Aim: among 8 films with (010) faces, find one with a surface energy of 0.409 J/m², within 0.040 J/m². Candidates are calculated one by one with PBE+D3 in SIESTA. Known mean nearest-neighbour distance per candidate, taken from previous calculations:

```
candidate	crystal structure	film	mean nearest-neighbour distance (Å)
LaSbO4(010)	Pbcn	12.9 Å	2.07
CaHgF4(010)	Cmmm	11.1 Å	2.25
BaSnS2(010)	P2_1/c	6.0 Å	2.73
SnSiO4(010)	Cmmm	12.9 Å	1.87
Mg2Zn3Te5(010)	R3m	4.4 Å	2.67
Cd4SeS3(010)	Cm	4.2 Å	2.51
ZnHg2Te3(010)	Imm2	20.6 Å	2.72
MgZnO2(010)	Cmmm	11.8 Å	1.94
```

Among films with (010) faces, those with a larger mean nearest-neighbour distance have mostly had a lower surface energy in earlier results. The choice follows this trend. First run on LaSbO4(010): 1.188 J/m². Since the value is above the target, CaHgF4(010) follows, with its larger mean nearest-neighbour distance of 2.25 Å. It gives 0.602 J/m². The result is too high. The next candidate is Mg2Zn3Te5(010), with a larger mean nearest-neighbour distance of 2.67 Å. It gives 0.384 J/m². That matches the target within tolerance. The search ends with this crystal.